Of 12 crystals that contain tellurium, we looked for one with a longitudinal speed of sound of 3.15 km/s to within 0.07 km/s, calculating the longitudinal speed of sound with Stillinger-Weber in LAMMPS for one candidate at a time. The mean atomic mass was already known for each candidate and is listed below.

```
candidate            mean atomic mass (u)
ZnCd4Te3Se2 (Imm2)                  105.6
ZnCd3Te2S2 (Cmm2)                    90.2
Zn3HgTeSe3 (Cm)                      95.2
Zn2Hg3Te4Se (Imm2)                  132.2
Zn4TeSe2S (Pm)                       72.4
Zn2Cd4TeS5 (P3m1)                    72.4
Cd4HgTe4S (Imm2)                    119.3
Cd3Hg3Te4Se2 (P3m1)                 133.9
Cd4TeSe3 (P3m1)                     101.8
Zn4Te2SeS (Amm2)                     78.5
Zn2Cd2TeSe3 (Cm)                     90.0
Zn5CdTe3S3 (P3m1)                    76.5
```

Earlier results for crystals that contain tellurium showed that those with a higher mean atomic mass mostly had a lower longitudinal speed of sound, and this guided the choice. The longitudinal speed of sound of Zn4TeSe2S, the first candidate, was 4.96 km/s. The result was above the target, so Zn2Hg3Te4Se came next, at a higher mean atomic mass of 132.2 u. It gave 3.13 km/s. It met the target of 3.15 km/s, so no further crystals were examined.